The task is to find one of 14 crystals that contain magnesium whose band gap is 4.95 eV, within 0.20 eV. The band gap is obtained from calculations with PBEsol in CP2K, made for a single candidate at a time. Before these calculations were made, the structures had been relaxed with a different method, r2SCAN. For guidance we have the mean atomic mass of each candidate, which is known in advance and given in the following table.

| candidate | structure | mean atomic mass (u) |
|---|---|---|
| Sr2MgTeO6 | P4/mmm | 42.31 |
| MgCo6Ge6 | P6/mmm | 62.59 |
| MgCu2 | I4/mmm | 50.47 |
| YMg2 | P6_3/mmc | 45.84 |
| LaYMgO4 | Aem2 | 45.16 |
| MgZn4S5 | R3m | 44.61 |
| MgCo6Si6 | P6/mmm | 42.03 |
| MgSc2HfO6 | P-3m1 | 38.87 |
| Mg3Ni3P4 | P-43m | 37.29 |
| MgIn4HgS8 | F-43m | 67.19 |
| RbMgF3 | cubic perovskite | 33.35 |
| CaMgHN | I-4m2 | 19.85 |
| CaMgC2O6 | R-3 | 18.44 |
| Mg2Sc3AlO8 | R-3m | 24.18 |

Earlier results for crystals that contain magnesium show that those with a higher mean atomic mass mostly have a smaller band gap. This guides the choice among the candidates. The search starts with MgZn4S5, and the result is 2.03 eV. To raise the result, a crystal with a lower mean atomic mass is chosen, namely Mg2Sc3AlO8 at 24.18 u, and it yields 4.19 eV. This is too low, so a crystal with a lower mean atomic mass comes next: CaMgHN, whose mean atomic mass is 19.85 u. It gives 1.38 eV. That CaMgHN moves the result away from the target runs against the rule of thumb and indicates that more than the mean atomic mass is involved. The search continues from here. Being too low, this points towards a lower mean atomic mass. The candidate CaMgC2O6, with a mean atomic mass of 18.44 u, gives 5.08 eV. With this value inside the tolerance, the crystal in question has been found.